## Finding the thickness of a film with (100) faces that gives RbLiS (P4/nmm) a chosen minimum direct gap

In this part I wanted to find out at which thickness of a film with (100) faces the minimum direct gap of RbLiS (P4/nmm) reaches 2.12 eV, within 0.01 eV. To answer this I ran calculations with PBEsol in GPAW 26.7.0. My calculations are limited to the settings 6.5, 8.7, 10.9 and 13.1 Å.

At 10.9 Å, where I began, the value came out as 2.33 eV. Since the result was too high and a single run did not show the direction, I ran a second calculation at 13.1 Å, which gave 2.39 eV. I had moved in the wrong direction, so my next run was at 8.7 Å, on the other side. The result was 2.28 eV. Since the change was in the right direction but too small, I continued to 6.5 Å and got 2.13 eV. The result is within the tolerance, which ended the search after four runs.

Here are all the runs described above, in the order in which I carried them out.

\begin{tabular}{lr}
\hline
thickness (Å) & minimum direct gap (eV) \\
\hline
10.9 & 2.33 \\
13.1 & 2.39 \\
8.7 & 2.28 \\
6.5 & 2.13 \\
\hline
\end{tabular}